### Which of the crystals that contain molybdenum has the wanted maximum zone-centre phonon frequency without LO shift?

The task is to find which of 12 crystals that contain molybdenum has a maximum zone-centre phonon frequency without LO shift of 594.62 cm⁻¹, within 20.00 cm⁻¹. For this, the maximum zone-centre phonon frequency without LO shift of one candidate after another is calculated with LDA, using SIESTA 5.4.2. The table below gives the bulk modulus for each candidate, as obtained in earlier calculations.

| candidate | bulk modulus (GPa) |
|---|---|
| NiPtMo (Imm2) | 307.5 |
| WMoN2 (P6_3/mmc) | 418.1 |
| TiNbMo2 (C2/m) | 221.7 |
| MoC (zinc blende) | 265.4 |
| TiMoN2 (P-3m1) | 359.2 |
| ZrMoCN (R3m) | 310.1 |
| WMoTe4 (Pmma) | 52.1 |
| HfMoS4 (P-6m2) | 60.1 |
| MoTeSe (R3m) | 55.3 |
| NbMo (CsCl type) | 250.3 |
| TaMoS4 (Pmmn) | 67.2 |
| ZrMoN2 (P-3m1) | 316.1 |

The choice of candidates can be guided by earlier results for crystals that contain molybdenum. In those, the maximum zone-centre phonon frequency without LO shift was mostly higher when the bulk modulus was higher.

First, WMoTe4 is calculated, and a value of 283.50 cm⁻¹ is found. The value is too low. The next candidate is therefore NiPtMo, whose bulk modulus of 307.5 GPa is higher, and 236.14 cm⁻¹ is found for it. For NiPtMo, the result moved away from the target rather than towards it. It can be seen that bulk modulus is not the only thing that matters. The search is therefore carried on. A higher bulk modulus should bring the value up, so WMoN2 is chosen, with 418.1 GPa. Its result is 600.38 cm⁻¹. The target, 594.62 cm⁻¹, is met within the tolerance, so the search ends with this crystal after three runs.